## Choosing the share of S replaced by Se that gives Mg2TeS (P-6m2) a wanted lattice parameter a

For Mg2TeS (P-6m2), where does the lattice parameter a hit 3.98 Å, to within 0.01 Å, as we vary the share of S replaced by Se? We find out with PBE in Quantum ESPRESSO. We're limited here, because the only settings available for a run are 0, 33.3, 66.7 and 100 %.

Beginning at 0 %, the result is 3.95 Å. An extreme setting was tried first, and its value is too low. The search therefore moves to the remaining side, starting with 33.3 %, which yields 3.98 Å. That is close enough, and with two runs made the search is finished.